# YAl3O6 (C2/m): mean nearest-neighbour distance controlled by biaxial strain in the (001) plane

This entry determines the biaxial strain in the (001) plane at which the mean nearest-neighbour distance of YAl3O6 (C2/m) reaches 1.8508 Å, within 0.0010 Å, using PBE calculations in VASP. Calculations are available only at the following settings: -1.5, -0.75, 0, +0.75 and +1.5 %.

Starting at 0 % yields 1.8453 Å. It is known that stretching a crystal usually moves its atoms apart. With the current value too low, the next run uses +1.5 % and yields 1.8562 Å.

Drawing a straight line through the two latest results puts the target near +0.76 %. At +0.75 %, the nearest setting, the result is 1.8508 Å. The search is complete after three runs, since the result lies within the tolerance.